Volume per atom of NbC (rock salt) as a function of strain along [110] under uniaxial stress

The task is to locate the strain along [110] under uniaxial stress for which the volume per atom of NbC (rock salt) equals 11.22 Å³, with a tolerance of 0.01 Å³. All runs use r2SCAN in the unnamed plane-wave code. Calculations are available only at -1.2, 0, +1.2 and +2.4 %, so the question can be answered only for these settings.

For the first run, at -1.2 %, the value obtained is 11.18 Å³.

As the result is too low and stretching a crystal usually gives it more volume, the search moves to 0 %. That run gives 11.25 Å³.

The target 11.22 Å³ falls between the results for -1.2 % and 0 %, which are adjacent settings. Both miss the tolerance. Closest: 0 %, at 11.25 Å³. A straight line between the two results crosses the target near -0.5 %.